**Searching crystals of space group P-43m for a target volume per atom**

I searched 11 crystals of space group P-43m for a volume per atom of 11.58 Å³, allowing 0.60 Å³ either way, calculating one candidate at a time with MACE-MPA-0+D3(BJ) in MACE.

For all candidates the mean atomic mass was known beforehand, as listed here.

```json
[
  {"candidate": "GaIn3Sb4", "mean atomic mass (u)": 112.65},
  {"candidate": "Ga3BN4", "mean atomic mass (u)": 34.50},
  {"candidate": "GaIn3As4", "mean atomic mass (u)": 89.23},
  {"candidate": "SiGe3C4", "mean atomic mass (u)": 36.75},
  {"candidate": "In4PN3", "mean atomic mass (u)": 66.53},
  {"candidate": "NbCu3Se4", "mean atomic mass (u)": 74.93},
  {"candidate": "Zn3CdO4", "mean atomic mass (u)": 46.57},
  {"candidate": "GaIn3N4", "mean atomic mass (u)": 58.78},
  {"candidate": "Ti4Ni4SiGe3", "mean atomic mass (u)": 56.02},
  {"candidate": "Al4Sb3As", "mean atomic mass (u)": 68.52},
  {"candidate": "GaIn3P4", "mean atomic mass (u)": 67.26}
]
```

The choice of candidates follows earlier results for crystals of space group P-43m: there, those whose mean atomic mass is higher mostly have a volume per atom that is larger as well. I started with In4PN3, whose volume per atom came out as 17.59 Å³. To bring the value down, I turned to a crystal with a lower mean atomic mass. That was Zn3CdO4, at 46.57 u, which gave 13.14 Å³. Following a straight line through the last two results leads to a mean atomic mass of about 39.57 u. I ran SiGe3C4, the nearest remaining candidate at 36.75 u, and obtained 11.68 Å³. With this result within the tolerance, the search is over after three runs, and this is the crystal I was after.